The task was to find the biaxial strain in the (11-20) plane that brought the density of NaNbO3 (R3m) to 4.13 g/cm³, within 0.01 g/cm³. Calculations were done with PBE in Quantum ESPRESSO. The search was limited to the settings for which runs were possible, namely 0, +1.2, +2.4 and +3.6 %.

Starting at +1.2 %, we obtained 4.20 g/cm³. So far the value had been too high. As stretching a crystal usually lowers its density, the search continued at +2.4 %, where the result was 4.13 g/cm³. This was within the tolerance, and the search ended after two runs.